Biaxial strain in the (001) plane as a means to set the volume per atom of Al4AsP3 (I-42m)

For Al4AsP3 (I-42m), the volume per atom is to reach 20.45 Å³, within 0.02 Å³. The biaxial strain in the (001) plane needed for this is found with LDA calculations in CP2K. The calculations cover only the settings -1, -0.5, 0, +0.5 and +1 %.

The first setting is 0 %. It gives 20.55 Å³.

So far the value is too high. It is known that stretching a crystal usually gives it more volume. The search therefore moves to -0.5 %, which gives 20.45 Å³. With this, the target is reached. Two runs were needed in total.